I look for the biaxial strain in the (111) plane at which the density of CsClO4 (F-43m) comes to 2.828 g/cm³, within 0.005 g/cm³, using PBE in VASP. Runs were possible only at 0, +1.2, +2.4 and +3.6 %, so the answer is limited to these settings.

The first run, at 0 %, gives 2.922 g/cm³. Because stretching a crystal usually lowers its density and the current value is too high, the next setting to try is +1.2 %. It gives 2.888 g/cm³. The last two runs, joined by a straight line, point to about +3.3 %. I take +3.6 % as the nearest setting and obtain 2.828 g/cm³. This falls within the tolerance, so I ended the search.